### In-plane stress of Zr3Hf2N5 (R-3m) as a function of biaxial strain in the (0001) plane

The question is which biaxial strain in the (0001) plane brings the in-plane stress of Zr3Hf2N5 (R-3m) to 5.99 GPa, within 1.00 GPa. It is answered by PBE calculations carried out with VASP. Runs are available at -3, -1.5, +1.5 and +3 % and at no intermediate or further settings.

The run at +3 % is the first and gives 12.59 GPa.

So far the result is too high. From physics, more stretching needs more tensile stress. Accordingly, +1.5 % was run next, and it gave 6.32 GPa.

Since this is close enough to 5.99 GPa, the search is complete.